The target is a surface energy of 1.63 J/m², with a tolerance of 0.05 J/m². There are 8 films that contain magnesium to choose from. We calculate them one at a time, with r2SCAN+D4 in the unnamed plane-wave code.

Here is a table of the mean nearest-neighbour distance for all candidates. The values come from earlier calculations.

```
candidate,crystal structure,film,mean nearest-neighbour distance (Å)
MgZnO2(110),P4/mmm,8.5 Å,2.10
Mg3ZnO4(110),P4/mmm,10.6 Å,2.09
MgO(11-20),wurtzite,16.5 Å,1.95
MgCdHg3S5(100),Imm2,8.3 Å,2.46
Mg2Zn3Te5(010),R3m,6.6 Å,2.63
MgCdS2(11-20),P3m1,4.0 Å,2.39
MgZn4O5(100),C2/m,4.3 Å,1.87
MgF2(110),rutile,9.8 Å,1.94
```

The mean nearest-neighbour distance is a good guide here. For films that contain magnesium, earlier results show that a larger mean nearest-neighbour distance mostly means a lower surface energy. We choose candidates with this in mind.

1. Let us begin with MgCdHg3S5(100). Its surface energy is 0.44 J/m².
2. The target is higher than this. We move to a crystal with a smaller mean nearest-neighbour distance. That is MgO(11-20), at 1.95 Å. The result is 1.63 J/m².

That is a match. The crystal meets the target of 1.63 J/m², and the search ends after two runs.